Which of 13 films with (11-20) faces has a surface energy of 2.44 J/m², within 0.10 J/m²? The surface energy is calculated with r2SCAN in VASP, one candidate at a time. Values of the mean nearest-neighbour distance for all candidates, known from earlier calculations, are given here.

| candidate | crystal structure | film | mean nearest-neighbour distance (Å) |
|---|---|---|---|
| TaMoC2(11-20) | P-6m2 | 8.9 Å | 2.12 |
| SrZrO2(11-20) | R3m | 3.6 Å | 2.19 |
| NaCrSe2(11-20) | R-3m | 5.5 Å | 2.59 |
| NiCuSb2(11-20) | P-3m1 | 6.1 Å | 2.54 |
| NaTaN2(11-20) | R-3m | 9.3 Å | 2.08 |
| GaInTe2(11-20) | R-3m | 6.4 Å | 2.81 |
| TiNbC2(11-20) | R-3m | 9.3 Å | 2.12 |
| CdHg2Te3(11-20) | P3m1 | 4.6 Å | 2.76 |
| AlCdAsSe(11-20) | R3m | 4.1 Å | 2.43 |
| LiTaO2(11-20) | P6_3/mmc | 5.8 Å | 1.96 |
| ZrHfSe4(11-20) | R-3m | 4.9 Å | 2.62 |
| Cs2O(11-20) | R-3m | 18.6 Å | 2.77 |
| GaP(11-20) | wurtzite | 7.7 Å | 2.32 |

To choose among the candidates, we use what earlier results for films with (11-20) faces show: a larger mean nearest-neighbour distance mostly comes with a lower surface energy. The first candidate is CdHg2Te3(11-20), with a surface energy of 0.15 J/m². Because this is too low, we try SrZrO2(11-20), which has a smaller mean nearest-neighbour distance (2.19 Å), and obtain 0.48 J/m². That is too low, so the next candidate has a smaller mean nearest-neighbour distance: LiTaO2(11-20), with 1.96 Å. It gives 2.38 J/m². This crystal meets the target of 2.44 J/m², and the search stops after three runs.